# PtTe (R-3m): setting Fermi velocity by biaxial strain in the (0001) plane

Target for PtTe (R-3m): Fermi velocity of 8.585 ×10⁵ m/s, tolerance 0.009 ×10⁵ m/s. The setting varied is biaxial strain in the (0001) plane. Calculations use r2SCAN+rVV10 in VASP. Geometry came from a prior PBE+D3(BJ) relaxation. The grid of settings is fixed at -1, 0, +1 and +2 %, so every run has to use one of these.

First run at −1 % gives 8.698 ×10⁵ m/s.

Run one sat at the edge of the available settings and came out too high. With one side left to search, +1 % is next. Result: 8.589 ×10⁵ m/s.

Close enough to the target of 8.585 ×10⁵ m/s. Search finished.